For Co4Ni5Cu3 (Pmm2), find the pressure that gives a change in volume per atom of -4.5 %, to within 0.3 %. You compute each setting with r2SCAN in VASP. Only the settings 5, 10, 15 and 20 GPa are available for runs.

The search begins at 15 GPa, which gives -6.5 %.

The result falls short of the target. A second run at 10 GPa shows the direction and gives -4.6 %.

That meets the target within the tolerance. The search ends here, after two runs.